Screening crystals of space group R-3 for a target mean nearest-neighbour distance

Here the candidates are 14 crystals of space group R-3, and the target is a mean nearest-neighbour distance of 2.105 Å within 0.030 Å. We compute it with MACE-MPA-0 in MACE for one crystal at a time.

Below is the mean atomic mass of each candidate, known before the search starts.

| candidate | mean atomic mass (u) |
|---|---|
| FeCuC2O6 | 23.9 |
| La2CdSiO6 | 51.4 |
| LaYAl2O6 | 37.8 |
| In2O3 | 55.5 |
| TiSn3O8 | 44.3 |
| LuAl3O6 | 35.2 |
| ScInO3 | 41.6 |
| Y6MoO12 | 43.2 |
| HfTeH2O6 | 40.4 |
| Li2PtOsO6 | 49.5 |
| ZnGeCl6 | 43.8 |
| KAsF6 | 28.5 |
| Ir3RuSe8 | 109.1 |
| La4Zr3O12 | 53.8 |

In earlier work on crystals of space group R-3, crystals with a higher mean atomic mass mostly had a larger mean nearest-neighbour distance. We rely on this trend, within crystals of space group R-3, to pick the next candidate. Starting with ZnGeCl6, we find a mean nearest-neighbour distance of 2.368 Å. The value exceeds the target. Next is FeCuC2O6, with a lower mean atomic mass, namely 23.9 u. The calculation gives 1.470 Å. A straight line through the last two results puts the target at a mean atomic mass of about 38.0 u. Of the crystals left, LaYAl2O6 comes nearest (37.8 u), and it gives 2.006 Å. A linear estimate from the last two points suggests a mean atomic mass near 40.4 u. The closest remaining candidate is HfTeH2O6, at 40.4 u, which gives 1.585 Å. For HfTeH2O6 the rule of thumb fails, since its result lies further from the target. Other factors besides the mean atomic mass matter, and the search continues. As the value falls short of the target, the next candidate is chosen with a higher mean atomic mass. This is Y6MoO12 (43.2 u), which yields 2.119 Å. This crystal matches the target of 2.105 Å, and the search ends after five runs.